Problem: at which pressure does the minimum direct gap of Ta2Pb2O7 (Fd-3m) reach 1.66 eV, within 0.01 eV? We answer this with PBE calculations in Quantum ESPRESSO. Calculations are available only at the following settings: 0, 3, 6 and 12 GPa.

The first run, at 0 GPa, gives 1.71 eV. Here the first result is too high, and it came from an extreme setting. That leaves settings on one side only. Taking 3 GPa next, we obtain 1.69 eV.

From a linear estimate based on the last two results, the target lies near 7.5 GPa. At 6 GPa, the closest setting, the result is 1.66 eV. We have reached the target of 1.66 eV within the tolerance, so we stop.